This study seeks the pressure that brings the minimum direct gap of NaN3 (R-3m) to 4.18 eV, within 0.02 eV, by means of PBEsol calculations with GPAW 26.7.0. Calculations could be carried out only at 0, 3, 6 and 9 GPa.

At 3 GPa, the first result is 4.31 eV.

The value lies above the target. To establish the direction of change, a second run at 6 GPa is made, giving 4.19 eV. The value thus meets the target of 4.18 eV within the stated tolerance, and the search ends here after two runs.